At what biaxial strain in the (10-10) plane does KLuS2 (R-3m) reach a minimum optical phonon frequency of 86.1 cm⁻¹, to within 1.0 cm⁻¹? Calculations with r2SCAN in the unnamed plane-wave code can settle this. You can't pick an arbitrary value here. Runs are possible only at -3, -1.5, 0, +1.5 and +3 %.

A first calculation at 0 % comes out at 100.6 cm⁻¹. Too high, but a single run doesn't show the trend. A second run at -1.5 % gives 106.3 cm⁻¹. A linear estimate from the last two runs says about +3.8 %. So the next run is at +3 %, the nearest available, giving 86.6 cm⁻¹. The result is within the tolerance around the target, which ends the search after three runs.